# Selecting among crystals that contain tungsten by maximum zone-centre phonon frequency without LO shift

The search covers 12 crystals that contain tungsten for a maximum zone-centre phonon frequency without LO shift of 727 cm⁻¹ ± 20 cm⁻¹. Each candidate is calculated separately with LDA in the unnamed plane-wave code. The table lists the mean nearest-neighbour distance of every candidate, taken from earlier calculations.

```
candidate  structure  mean nearest-neighbour distance (Å)
TiWC2           R-3m                                2.138
Ta2W           P-3m1                                2.761
WMoSi4          Cmmm                                2.574
ZrWC2           R-3m                                2.204
TiWO4           Cmmm                                1.953
WMoO6         P42_12                                1.808
WSi2          P6/mmm                                2.499
Ru2W           P-3m1                                2.576
Ta2W       CdI2 type                                2.760
WC           WC type                                2.179
Nb2W       CdI2 type                                2.766
Zn6WO8         Fm-3m                                2.065
```

Among crystals that contain tungsten, a larger mean nearest-neighbour distance has mostly gone with a lower maximum zone-centre phonon frequency without LO shift in earlier results. The search uses this to choose candidates.

The first candidate is WSi2, with a maximum zone-centre phonon frequency without LO shift of 389 cm⁻¹.

To raise the value, Zn6WO8 (mean nearest-neighbour distance 2.065 Å, so smaller) is tried: 601 cm⁻¹.

The result is below target. Next is TiWO4, with a smaller mean nearest-neighbour distance of 1.953 Å, giving 712 cm⁻¹.

That meets the target within the tolerance. This crystal is the one sought, and the search ends here.